Finding the pressure that gives SrTi2PbO6 (P4mm) a set lattice parameter c

Using SevenNet-l3i5 in SevenNet, we searched for the pressure giving a lattice parameter c of 4.092 Å for SrTi2PbO6 (P4mm), to within 0.020 Å. Only the settings 0, 2.5, 5 and 7.5 GPa were accessible to the calculations.

At 0 GPa, the first result was 4.156 Å.

2.5 GPa came next and gave 4.036 Å. It was chosen because the value had been too high and pressure usually shortens the lattice parameters. Between the neighbouring settings 0 GPa and 2.5 GPa the result passed the target of 4.092 Å, but both values were outside the tolerance. We therefore recorded 2.5 GPa, whose value of 4.036 Å was closest, and noted that a straight line between the two results reached the target at about 1.3 GPa.